Finding the strain along [001] under uniaxial stress at which MnAl4Au (I422) reaches a target volume per atom

Which strain along [001] under uniaxial stress gives MnAl4Au (I422) a volume per atom of 16.379 Å³? We accept results within 0.004 Å³. The calculations use VASP with PBE. The available settings are -0.75, 0, +0.75 and +1.5 %. Runs at any other setting are not possible.

We start at 0 %. The result is 16.427 Å³. With the value too high, and knowing that stretching a crystal usually gives it more volume, we choose -0.75 %. This run gives 16.381 Å³. That is within the tolerance, so the search stops here.